### Selection of crystals that contain antimony by isotopically pure lattice thermal conductivity at 300 K

The question was which of 11 crystals that contain antimony had an isotopically pure lattice thermal conductivity at 300 K of 15.67 W/(m K), within 0.20 W/(m K). The isotopically pure lattice thermal conductivity at 300 K was calculated for one candidate at a time with PET-OMat-S in UPET. The following table lists the transverse speed of sound of every candidate, as obtained in earlier calculations.

```
candidate              transverse speed of sound (km/s)
Ga3SbP2 (I-4m2)                                   2.862
ScPtSb (half-Heusler)                             2.367
AlIn2Sb2P (I-4m2)                                 2.260
Li2CuSb (F-43m)                                   2.341
Ga3Sb2P (Imm2)                                    2.568
VRuSb (half-Heusler)                              2.149
Al3Ga2InSb6 (P3m1)                                2.281
Ga4SbAs2P (R3m)                                   2.680
ScPdSb (half-Heusler)                             2.657
Al2In2SbP3 (Amm2)                                 2.770
InSb (zinc blende)                                1.744
```

Among crystals that contain antimony, a higher transverse speed of sound had mostly gone with a higher isotopically pure lattice thermal conductivity at 300 K in earlier results. The choice was guided by this.

Li2CuSb was calculated first. Its isotopically pure lattice thermal conductivity at 300 K was 2.68 W/(m K). Since the value fell short of the target, the next candidate was Ga3SbP2, with a higher transverse speed of sound of 2.862 km/s. Its result was 20.01 W/(m K). A straight line through the last two results put the target at a transverse speed of sound of about 2.732 km/s. Of the remaining candidates, Al2In2SbP3 came nearest, at 2.770 km/s, and it gave 15.67 W/(m K). The search ended here, since this was the crystal that had been sought.